A wanted lattice parameter a for Al3Pt2 (P-3m1) by adjusting the pressure

The aim is the pressure at which Al3Pt2 (P-3m1) has a lattice parameter a of 4.0712 Å, to within 0.0050 Å. Calculations use EAM in LAMMPS 22 Jul 2025. Only the settings 0, 4, 8, 12 and 16 GPa are available for calculation, and no values in between can be run.

At 16 GPa, the first calculation gives 4.0359 Å. It is known that pressure usually shortens the lattice parameters. Because the current value is too low, the next run used 12 GPa and obtained 4.0567 Å. Drawing a straight line through the last two results puts the target near 9.2 GPa. The run at 8 GPa, the nearest setting, gives 4.0835 Å. Between the adjacent settings 8 GPa and 12 GPa the result crosses 4.0712 Å, but neither lands within the tolerance, so no available setting fits. The nearest result is 4.0835 Å, from 8 GPa. A straight line through both results meets the target at roughly 9.8 GPa.